Among 10 crystals that contain titanium, the aim is to find a crystal with a density of 7.319 g/cm³, within 0.200 g/cm³. Each candidate is calculated in turn, using r2SCAN in VASP.

Each candidate's mean atomic mass is already known and serves as a guide. The values are listed below.

```
candidate,structure,mean atomic mass (u)
Ti2Ta3Nb3C4,P3m1,80
Hf3TiO8,C222,59
TiSi2O6,C222,22
TiSnPb2O6,I4mm,68
HfTiV2O8,P1,38
Hf2Ti6CN3,C2/m,58
TiNbSi2Ge2,C2,57
TiAlRu,Amm2,59
HfTiSnN3,I4mm,65
NaTi2O4,Pnma,26
```

Earlier results for crystals that contain titanium indicate that a higher mean atomic mass mostly goes with a higher density, and the workflow uses this to choose among the candidates.

For HfTiSnN3, the first crystal calculated, the density is 9.159 g/cm³. This is too high, so the next candidate should have a lower mean atomic mass. The choice is TiNbSi2Ge2, whose mean atomic mass is 57 u, and it gives 6.261 g/cm³. Since the result lies below the target, a crystal with a higher mean atomic mass is taken next: Hf3TiO8, at 59 u, which gives 7.440 g/cm³. With this value the crystal meets the requirement, and no further candidates need to be calculated.